A value of the strain along [1-100] under uniaxial stress is sought for which Cs4TaBiF12 (P-3m1) has a volume per atom of 23.567 Å³, within 0.010 Å³. The volume per atom is calculated with PBE using VASP. Only the settings -3, -2, -1 and 0 % can be used for runs.

Starting at 0 %, the calculation yields 23.658 Å³. A value that is too high has been obtained up to this point. Given that stretching a crystal usually gives it more volume, the next run is made at -2 %. The result is 23.498 Å³. A straight line through the last two runs reaches the target at about -1.1 %. The nearest available setting, -1 %, gives 23.574 Å³. With this result inside the tolerance, the search is complete after three runs.